A hunt through crystals that contain cadmium for a target formation energy

Among 17 crystals that contain cadmium, we calculate the formation energy of one candidate at a time with PBE in GPAW 26.7.0, looking for one within 0.080 eV/atom of −0.773 eV/atom. The table below gives the mean atomic mass, which is known for all candidates:

\begin{tabular}{lrr}
\hline
candidate & structure & mean atomic mass (u) \\
\hline
NaLi5CdCl8 & Immm & 30 \\
CdCo4HgO8 & F-43m & 48 \\
MgZn2CdTe4 & Cm & 97 \\
Mg2Cd2P2BrCl & C2 & 56 \\
Cd5PbSe6 & P3m1 & 104 \\
CdCo2O3 & C2/m & 46 \\
CdHg5Te6 & C2 & 157 \\
CdSe & wurtzite & 96 \\
BaCd3O4 & Pm-3m & 67 \\
HfCdSi2O7 & C2 & 42 \\
Cd2BiCl & R-3m & 117 \\
ScInCdO4 & Imma & 48 \\
CdAg2Au & P3m1 & 131 \\
Mg3CdHg2Te6 & Pm & 113 \\
GaCd2CuS4 & Cm & 61 \\
Cd3TeC & Pmmm & 95 \\
CdPb5Se2S4 & C2/m & 120 \\
\hline
\end{tabular}

Past results for crystals that contain cadmium point the way, since a higher mean atomic mass in these crystals has mostly come with a higher formation energy.

We start with CdHg5Te6, which comes out at −0.170 eV/atom.

The value lies above the target. A crystal with a lower mean atomic mass should help, so CdAg2Au (131 u) is next, giving −0.043 eV/atom.

The result for CdAg2Au moved away from the target, against the rule of thumb, so the mean atomic mass is not all that counts. The search goes on. Since the value is too high, Cd3TeC is tried next for its lower mean atomic mass of 95 u. It gives 0.518 eV/atom.

So Cd3TeC went the wrong way. The rule of thumb does not always hold, and the mean atomic mass is only part of the picture. Since the value is too high, a candidate with a lower mean atomic mass is chosen, namely NaLi5CdCl8 (30 u). The calculation gives −1.694 eV/atom.

A straight line through the last two results puts the target at a mean atomic mass of about 57 u. Of the crystals left, Mg2Cd2P2BrCl comes closest, at 56 u, and it gives −0.745 eV/atom.

This crystal fits the target of −0.773 eV/atom, and the search ends here.